**Setting strain along [100] under uniaxial stress so that YScAl2N4 (Pmm2) has the wanted band gap**

Which strain along [100] under uniaxial stress gives YScAl2N4 (Pmm2) a band gap of 1.152 eV, within 0.007 eV? Each run is an r2SCAN+rVV10 calculation in VASP. All geometries come from a prior relaxation with PBEsol. Calculations can be done at -4.5, -3, -1.5 and 0 % only.

Starting at 0 %, the result is 1.198 eV.

The first run used a setting at one end of the available range, and its value came out too high. Only settings on one side remain, so the next run uses -1.5 %. It gives 1.155 eV. That lies close enough to the target of 1.152 eV, and the search stops here after two runs.